Among 9 crystals of space group I-43m that contain cobalt, we look for one whose formation energy is -0.252 eV/atom, allowing 0.010 eV/atom. Each candidate's formation energy is calculated in turn using PBE in VASP.

Earlier calculations provide the volume per atom for each of the candidates, which we collect in the table below.

| candidate | volume per atom (Å³) |
|---|---|
| MgAl12Co16 | 12.43 |
| HoMg16Co12 | 16.15 |
| Zn8Co2Pd3 | 14.03 |
| Na3Co4Si4 | 15.89 |
| Na3Co4Ge4 | 17.11 |
| Nd3Ga4Co4 | 18.46 |
| Dy3Al4Co4 | 17.61 |
| Sr3Co4Si4 | 17.96 |
| Sr3Ga4Co4 | 19.69 |

For crystals of space group I-43m that contain cobalt, earlier results indicate that the volume per atom and the formation energy mostly move in opposite directions, with a larger volume per atom going with a lower formation energy. We let this guide the search.

1. For the first candidate, HoMg16Co12, the calculation gives 0.069 eV/atom.
2. The value is too high. A larger volume per atom should help, so we take Sr3Ga4Co4, whose volume per atom is 19.69 Å³, and obtain -0.249 eV/atom.

The search is thus finished after two runs, since this crystal is the one we set out to find.